**Which of the crystals of space group P-6m2 has the wanted effective hole mass**

The question here is which of 16 crystals of space group P-6m2 has an effective hole mass of 1.208 mₑ, within 0.050 mₑ. The effective hole mass is calculated with PBEsol in the unnamed plane-wave code, one candidate at a time. The table below lists the band gap of each candidate, taken from earlier calculations.

| candidate | band gap (eV) |
|---|---|
| Na3BrCl2 | 3.8 |
| La2BeAs2Te | 1.1 |
| Y2GaInO6 | 2.3 |
| ScAlGa2O6 | 2.6 |
| KZnInH6 | 1.2 |
| ScAlBi2O6 | 1.1 |
| BaP | 0.4 |
| CaLa3As3S | 0.5 |
| Y2BeAs2Te | 0.7 |
| Sc2AlGaO6 | 3.2 |
| Na2LiCuTe2 | 0.7 |
| Sc2AlInO6 | 2.5 |
| La2HS2F | 1.8 |
| Lu2ScAlO6 | 2.9 |
| LaLuO3 | 1.8 |
| SrLa3As3S | 0.6 |

Earlier results for crystals of space group P-6m2 show that those with a larger band gap mostly have a larger effective hole mass. This guides the choice of the next candidate.

We start with SrLa3As3S. Its effective hole mass is 0.336 mₑ.

Too low. Moving to a larger band gap, the search takes Sc2AlInO6, at 2.5 eV, which returns 1.308 mₑ.

The last two results, joined by a straight line, suggest a band gap of about 2.3 eV. Among those left, Y2GaInO6 (2.3 eV) is closest. The result is 1.150 mₑ.

No candidate was found. Going by the results collected and the rule used to choose candidates, a crystal that meets the target would have a band gap between 2.3 eV and 2.5 eV. None of the candidates still untried falls there. The best result, 1.150 mₑ, belongs to Y2GaInO6.